We look for the pressure that brings the change in volume per atom of La2Ti3Ag2O10 (I4/mmm) to −2.9 %, within 0.2 %, using LDA calculations in Quantum ESPRESSO 7.5. Each candidate setting must come from this list: 2.5, 5, 7.5 and 10 GPa.

Starting at 2.5 GPa, we get −1.6 %. The search starts at an extreme setting, and the value there is too high. That leaves only one direction to go. Setting 7.5 GPa comes next and yields −4.3 %. A linear estimate places the target around 4.9 GPa. We take the nearest setting, 5 GPa, and obtain −3.0 %. That is within the tolerance, so the search stops here.

Every run mentioned so far appears in the table below, listed in the order it took place.

```
pressure (GPa)  change in volume (%)
2.5                             −1.6
7.5                             −4.3
5                               −3.0
```